Our task is to find the share of Si replaced by Sn for which the shear modulus of SiGe (wurtzite) comes to 31.61 GPa, allowing a deviation of 0.70 GPa. The calculations are done with PBEsol in the unnamed code. The calculations can only be run at the following settings: 0, 33.3, 50, 83.3 and 100 %.

We begin at 33.3 % and obtain 46.73 GPa. The value is above the target. With only one point we cannot yet say in which direction to move, so we try 83.3 % next and get 33.55 GPa. That was a step the right way, yet too small. The next run is further on, at 100 %, and it yields 31.77 GPa. This result meets the target within the tolerance, so we stopped the search at this point.

For reference, all of these runs are collected in the following table, in the order they were carried out.

| share replaced (%) | shear modulus (GPa) |
|---|---|
| 33.3 | 46.73 |
| 83.3 | 33.55 |
| 100 | 31.77 |